## Selecting from crystals of space group P6_3/mmc that contain oxygen by elastic constant C11

The aim is to find, among 8 crystals of space group P6_3/mmc that contain oxygen, one with an elastic constant C11 of 147.35 GPa, within 3.00 GPa. Candidates are calculated one after another with MACE-MPA-0 in MACE 0.3.16.

Known values of the formation energy, from earlier calculations, are listed for each candidate below.

| candidate | formation energy (eV/atom) |
|---|---|
| InCuO2 | -1.276 |
| Ca3BAsO3 | -2.461 |
| Mg2AlInO5 | -2.609 |
| GaCuO2 | -1.465 |
| KBa3Ru2O9 | -1.961 |
| CsAsO2 | -0.968 |
| Sr3BAsO3 | -2.466 |
| LaLuO3 | -3.705 |

Previous results for crystals of space group P6_3/mmc that contain oxygen suggest a link: a higher formation energy mostly comes with a lower elastic constant C11. The choice of candidates follows this. The first calculation, for GaCuO2, gives 190.61 GPa. The value lies above the target, so the next candidate needs a higher formation energy. CsAsO2, with -0.968 eV/atom, gives 126.21 GPa. Joining the last two results by a straight line suggests a formation energy of about -1.131 eV/atom. InCuO2, at -1.276 eV/atom, is the nearest remaining candidate and gives 146.44 GPa. This crystal meets the target, which ends the search after three runs.